Which of 13 crystals of space group P3m1 that contain sulfur has a lattice parameter a of 4.282 Å, within 0.030 Å? To answer this, we run SevenNet-l3i5 calculations in SevenNet 0.13.0, one candidate at a time. Before the search, we collect the known mean atomic mass of every candidate in a table.

| candidate | mean atomic mass (u) |
|---|---|
| Hg3SeS2 | 124.14 |
| NaLiS2 | 23.51 |
| GaAuSO | 78.69 |
| MgCd2SeS2 | 65.37 |
| Cu3Se2S | 63.44 |
| CaBe2CS | 20.43 |
| ZnCuS2 | 48.26 |
| MgHg2SeS2 | 94.76 |
| Pb3TeSeS | 143.37 |
| Cd3SeS2 | 80.05 |
| NaAlS2 | 28.52 |
| MnZnSO | 42.09 |
| LaLuSO2 | 75.59 |

Earlier results show a trend for crystals of space group P3m1 that contain sulfur. When their mean atomic mass is higher, their lattice parameter a is mostly larger as well, so I let this guide the choice. The search opens with GaAuSO, which gives 3.332 Å. To raise the result, we look for a crystal with a higher mean atomic mass. Pb3TeSeS, at 143.37 u, gives 4.423 Å. We fit a straight line to the last two results and obtain a mean atomic mass of about 135.01 u for the target. The closest remaining candidate, Hg3SeS2 with 124.14 u, gives 4.309 Å. That is close enough to 4.282 Å, and the search ends with this crystal.